**Adjusting the share of Bi replaced by Sb to set the lattice parameter a of MnBi (NiAs type)**

The aim was to find the share of Bi replaced by Sb that brings the lattice parameter a of MnBi (NiAs type) to 4.125 Å, within a tolerance of 0.003 Å, on the basis of LDA calculations carried out in VASP 6.6.1. Runs can be carried out only at 0, 6.25, 12.5 and 25 %, with no intermediate settings.

At 12.5 %, the initial run returns 4.108 Å.

This falls below the target, so a second run at 6.25 % was needed to see which way to proceed, and it gives 4.125 Å. The result lies close enough to 4.125 Å to fall within the tolerance, and no further runs are needed.